The surface energy of PbS (rock salt) depends on the thickness of a film with (110) faces. We look for the setting that gives 0.593 J/m², within 0.010 J/m². Each run uses r2SCAN+rVV10 in the unnamed plane-wave code. We can run the calculation only at 6.3, 10.4, 14.6 and 18.8 Å.

The first run, at 14.6 Å, gives 0.614 J/m². The value is too high. One run does not show which way to go, so we try 10.4 Å. It gives 0.668 J/m². This moves away from the target. So the next run uses 18.8 Å, in the opposite direction. It yields 0.587 J/m². This lies within the tolerance of the target, so the search ends.